# Tuning the mean nearest-neighbour distance of WMoS4 (single layer) through the biaxial strain in its plane

This search aims to find the biaxial strain in its plane at which WMoS4 (single layer) attains a mean nearest-neighbour distance of 2.4219 Å, to within 0.0010 Å, using PBE calculations in CP2K. Because the runs could be performed only at 0, +1, +2 and +4 %, the search for the wanted value is restricted to these settings.

The search opens with a run at +4 %, which gives 2.4442 Å.

The value so far was too high. Because stretching a crystal usually moves its atoms apart, the next run used +1 %, which gave 2.4225 Å. This meets the target of 2.4219 Å within the tolerance, and the search stops.